# A search among crystals that contain sulfur for a given minimum direct gap

Which of 12 crystals that contain sulfur has a minimum direct gap of 1.12 eV, within 0.10 eV? The minimum direct gap is calculated with PBEsol in the unnamed code, one candidate at a time. Values of mean nearest-neighbour distance from earlier calculations are available for all candidates and are shown in the following table.

```
candidate    structure  mean nearest-neighbour distance (Å)
Mg3ZnS4          P-43m                                 2.38
Pb6Te3SeS2        P31m                                 2.92
MgHgS2            P3m1                                 2.48
Zn5Se2S3            C2                                 2.34
Zn3Te2S           P3m1                                 2.47
ZnCd3S4          I-42m                                 2.40
BeCd5Se3S3        P3m1                                 2.46
HfTiS4           P-4m2                                 2.46
FeS2              Pnnm                                 2.19
Zn5Cd5Te8S2         Cm                                 2.60
LiHS              Ama2                                 1.73
In2S3            P-3m1                                 2.57
```

Earlier results for crystals that contain sulfur show that those with a larger mean nearest-neighbour distance mostly have a smaller minimum direct gap. This guides the choice of candidates. The search begins with Zn5Cd5Te8S2, which gives 0.27 eV. The result falls short of the target. Moving to a smaller mean nearest-neighbour distance, we take Zn5Se2S3 (2.34 Å), which gives 1.70 eV. Too high. Next is Zn3Te2S, whose mean nearest-neighbour distance is larger at 2.47 Å. Result: 0.37 eV. From a straight line through the last two points, the target lies at a mean nearest-neighbour distance of about 2.40 Å, so ZnCd3S4, the nearest remaining candidate at 2.40 Å, is next and gives 1.19 eV. The search therefore ends: this is the crystal sought.